**The pressure at which Ta2C (CdI2 type) attains a prescribed Drude plasma energy**

For Ta2C (CdI2 type), the pressure is sought at which the Drude plasma energy equals 3.920 eV within a tolerance of 0.006 eV. The calculations use r2SCAN in the unnamed code. At settings other than 0, 3, 6 and 9 GPa, no runs could be done.

A first run is made at 0 GPa. It gives 3.809 eV. The value from the first run is too low, and that run used the extreme setting. Accordingly, the search continues on the one remaining side with 3 GPa, which gives 3.845 eV. A linear estimate from the last two results places the target near 9.2 GPa. The run is made at 9 GPa, the closest available setting, and yields 3.920 eV. Since this value satisfies the tolerance, the search terminates after three runs.